The task is to find the biaxial strain in the (11-20) plane at which CdZnS2 (P3m1) has a density of 4.32 g/cm³, within 0.02 g/cm³. Each trial is a MACE-MPA-0+D3(BJ) calculation in MACE. Only the settings 0, +1.5, +3 and +4.5 % can be computed. Intermediate values are not available.

At +4.5 % the calculation gives 4.29 g/cm³. It is known that stretching a crystal usually lowers its density. With the present result too low, that points us towards +3 %, and the calculation there gives 4.37 g/cm³. The search therefore ends without a setting that satisfies the tolerance. Settings +3 % and +4.5 % are neighbours and their results bracket 4.32 g/cm³, yet both miss it by too much. The best we can offer is +4.5 %, with 4.29 g/cm³, and a linear estimate puts the target at about +3.9 %.